# C (diamond): the share of C replaced by Ge required for a given lattice parameter a

The share of C replaced by Ge at which the lattice parameter a of C (diamond) reaches 3.551 Å, within 0.100 Å, was determined by calculations with LDA in CP2K 2026.2. The settings at which runs are possible are limited to 0, 50, 87.5 and 100 %.

A first run was made at 100 % and gave 5.592 Å. Since the first run already used an extreme setting and its value came out too high, the search could only continue in one direction. The next run was made at 87.5 %, which gave 5.323 Å. From a straight line through the last two runs, the target is expected at about 5 %. The closest available setting is 0 %, and it gave 3.534 Å. This agrees with the target of 3.551 Å within the tolerance. In total, three runs were made.